# Locating a chosen longitudinal speed of sound among crystals that contain silicon

Which of 11 crystals that contain silicon has a longitudinal speed of sound of 4.7 km/s, within 0.2 km/s? To find out, the longitudinal speed of sound is calculated with MACE-MPA-0 in MACE 0.3.16 for one candidate at a time. Values of the mean nearest-neighbour distance, known from earlier calculations, are available for all candidates and are gathered below.

```
candidate    structure  mean nearest-neighbour distance (Å)
Mg3ZnSi4N8          P1                                 1.84
Pt6SiGe2           P-6                                 2.49
Ti3Co3Si2Pb      P-62m                                 2.39
TiWSi4            F222                                 2.53
Ni6Pt2Si3Ge       P3m1                                 2.39
Cs2SiAsP          Ima2                                 2.81
Ti2TaSi6          C222                                 2.55
Na2MgSiO4       C222_1                                 1.86
Si2GeSnO8           Pm                                 1.85
SiGe         NiAs type                                 2.64
Pd2SiGe         P2_1/m                                 2.48
```

Previous results for crystals that contain silicon indicate that a larger mean nearest-neighbour distance mostly comes with a lower longitudinal speed of sound. Candidates are chosen with this in mind.

A first calculation, for Cs2SiAsP, yields a longitudinal speed of sound of 2.9 km/s.

Being too low, the value points to a smaller mean nearest-neighbour distance. Accordingly, TiWSi4 (2.53 Å) is calculated next, giving 7.6 km/s.

According to a straight line through the two most recent results, the target corresponds to a mean nearest-neighbour distance of about 2.70 Å. Of the crystals not yet calculated, SiGe, with 2.64 Å, lies nearest, and it gives 4.8 km/s.

Since this falls within the tolerance, the search is complete and this crystal is the answer.